# Searching crystals of space group Cmm2 that contain oxygen for a target minimum direct gap

Which of 12 crystals of space group Cmm2 that contain oxygen reaches a minimum direct gap of 2.42 eV, to within 0.05 eV? Candidates are calculated in turn with PBEsol in GPAW 26.7.0. Earlier calculations give the formation energy of each candidate, listed in the table below.

| candidate | formation energy (eV/atom) |
|---|---|
| Ge2SnCO8 | -1.189 |
| Ti2GeSnO8 | -2.379 |
| Hf2SiSnO8 | -2.774 |
| Ba2SrZr3O9 | -3.368 |
| Hf2TiSiO8 | -3.121 |
| Hf2GeSnO8 | -2.572 |
| Ti2SnPb3O9 | -2.063 |
| Hf2NbAlO8 | -3.150 |
| TiGe2SnO8 | -2.055 |
| Ba3Ti2SnO9 | -2.893 |
| Si2GeSnO8 | -2.167 |
| TiSiSn2O8 | -2.274 |

Among crystals of space group Cmm2 that contain oxygen, a higher formation energy mostly goes with a smaller minimum direct gap, according to earlier results. The search uses this trend to pick the next candidate.

The search opens with TiSiSn2O8, at 2.04 eV. With the result below the target, the search moves to a lower formation energy and takes Hf2GeSnO8 (-2.572 eV/atom), which gives 2.44 eV. This crystal meets the target of 2.42 eV, so the search ends after two runs.